The strain along [0001] under uniaxial stress at which GaInN2 (R3m) reaches a target volume per atom

This section describes how I searched for the strain along [0001] under uniaxial stress at which the volume per atom of GaInN2 (R3m) equals 13.470 Å³ within 0.010 Å³, with calculations at the LDA level in CP2K 2026.2. Only 0, +1.2, +2.4 and +3.6 % can be used as settings.

The first run, at 0 %, gives 13.219 Å³. The value so far is too low. Since stretching a crystal usually gives it more volume, I moved to +1.2 %, which gave 13.301 Å³. Drawing a straight line through the two most recent results puts the target at roughly +3.7 %. The nearest setting I can use is +3.6 %. It gives 13.474 Å³. That is close enough to the target of 13.470 Å³, and no further runs were needed.